The effective hole mass of 12 crystals that contain tin is not yet known. One with 0.591 mₑ, within 0.070 mₑ, is wanted. They are calculated one at a time with mBJ in VASP. All calculations start from structures relaxed with r2SCAN.

The band gap of each candidate is known from earlier calculations. The table lists it.

| candidate | band gap (eV) |
|---|---|
| Li8GeSnO8 (Amm2) | 5.190 |
| ZnCdSn2As2P2 (P1) | 0.906 |
| ZrSnO3 (P4mm) | 2.113 |
| ScAlSnPbO6 (R3) | 3.453 |
| HfSi2SnO8 (Imm2) | 4.731 |
| Tl2SnCl6 (Fm-3m) | 3.192 |
| La2TiSnO6 (R-3) | 1.516 |
| KScSn2O6 (Amm2) | 3.099 |
| Mg2GeSnO6 (R3) | 5.117 |
| ZrHf2SnSe8 (I-42m) | 0.857 |
| Li2CdSnS4 (Pmn2_1) | 3.158 |
| Mg2GeSnAs4 (I-4) | 1.439 |

Earlier results on crystals that contain tin give a trend. Where the band gap is larger, the effective hole mass is mostly larger. The choice of candidate follows it. The first calculation, for HfSi2SnO8, gives 1.868 mₑ. The result lies above the target. Next is ZrSnO3, with a smaller band gap of 2.113 eV. It gives 0.639 mₑ. This crystal matches the target. The search ends after two runs.